At which pressure does TiH2 (fluorite) attain a change in volume per atom of -2.82 %, within 0.10 %? The question was addressed by a series of PBEsol calculations in VASP. Calculations are available only at 1.5, 3, 4.5 and 6 GPa.

The first setting tested was 1.5 GPa, giving -0.97 %. The first run was made at the extreme end of the available settings, and its result was too high. Only settings on one side therefore remain, and 4.5 GPa was taken next. It gave -2.77 %. The required value of -2.82 % is reproduced within the tolerance. No further settings were tried.